The aim is to find the biaxial strain in the (11-20) plane at which the band gap of GaN (wurtzite) reaches 2.101 eV, within 0.010 eV. Calculations with PBEsol in VASP are used to answer this. Calculations are available only at the settings -3.6, -2.4, -1.2 and 0 %.

At 0 %, the first calculation yields 1.901 eV. The result of the first run, made at an end of the range, is too low. Only settings on one side are left, and -2.4 % comes next, giving 2.051 eV. A linear estimate from the last two results places the target near -3.2 %. The closest setting that can be used is -3.6 %, and it yields 2.106 eV. The result falls within the tolerance, which ends the search after three runs.